### Picking from crystals of three elements a crystal with the right electronic permittivity

I looked for one of 12 crystals of three elements with an electronic permittivity of 6.928 within 0.200, calculating the candidates one by one with PW91 in VASP 6.6.1. The structures had already been relaxed with PBEsol before any of these calculations.

The table below gives the band gap for each candidate, taken from earlier calculations.

| candidate | structure | band gap (eV) |
|---|---|---|
| ZnHF | half-Heusler | 2.1 |
| CdHF | half-Heusler | 2.2 |
| BaHF | half-Heusler | 3.8 |
| SrCaF4 | R-3m | 7.1 |
| ScAlN2 | R3m | 3.0 |
| ScAlO3 | R3c | 4.8 |
| Be4TeSe3 | P-43m | 2.0 |
| CaPbF4 | R-3m | 4.6 |
| Be2TeSe | P-4m2 | 1.8 |
| Be4Te3Se | P-43m | 1.9 |
| LiHS | Ama2 | 3.4 |
| SrHF | half-Heusler | 4.6 |

Within crystals of three elements, earlier results point to a lower electronic permittivity for those with a larger band gap in most cases, so I used that as a guide.

First up was ScAlO3, at 4.176. That is too low, so the next candidate had a smaller band gap: CdHF, at 2.2 eV. It gave 4.850. The value falls short, which calls for a smaller band gap. Be2TeSe, with 1.8 eV, gave 6.817. So this is the crystal in question, and the search ended after three runs.